We have 9 crystals that contain gallium and want one with a band gap of 3.4 eV, give or take 0.1 eV. Each candidate gets its own r2SCAN+rVV10 calculation in the unnamed code.

The following table collects the volume per atom of each candidate, as known from earlier calculations.

| candidate | volume per atom (Å³) |
|---|---|
| Ga4Te3S3 (C2/m) | 24.023 |
| GaS (P6_3mc) | 21.565 |
| TiGaCl6 (R3) | 23.693 |
| GaCu2Ag4Sn (Amm2) | 16.088 |
| AlGaBi2O6 (R3) | 11.458 |
| GaIn3O6 (R3) | 11.789 |
| AlGa2InO6 (R3) | 10.010 |
| Ga5As3P2 (R3m) | 21.503 |
| AlGa6InSb6As2 (Imm2) | 27.839 |

For crystals that contain gallium, earlier results link the two properties in opposite directions: where the volume per atom is larger, the band gap is mostly smaller. That pattern steers the search.

The first candidate is GaS, and its band gap comes out at 1.9 eV. Too low. We turn to GaCu2Ag4Sn, whose volume per atom is smaller at 16.088 Å³, and obtain 0.0 eV. GaCu2Ag4Sn goes the wrong way, which shows that the volume per atom alone does not decide the outcome. We carry on. Since the value lies below the target, we choose AlGa2InO6 for its smaller volume per atom, 10.010 Å³. Its result is 3.5 eV. This crystal fits the target, and the search finishes after three runs.